**Finding the biaxial strain in the (001) plane that gives LaNi2 (cubic Laves) the wanted volume per atom**

Here the target is a volume per atom of 16.512 Å³ for LaNi2 (cubic Laves), within 0.030 Å³, and the quantity we vary is the biaxial strain in the (001) plane. Calculations are done with PBE in SIESTA. Keep in mind that calculations are available only at -4.5, -3, -1.5 and 0 %, so the answer has to be one of these settings.

A first run at −1.5 % gives 16.357 Å³. So far the result is too low. Recall that stretching a crystal usually gives it more volume. Following that, we try 0 % next and obtain 16.531 Å³. With 16.531 Å³ at 0 %, we are within the tolerance, so the search ends here.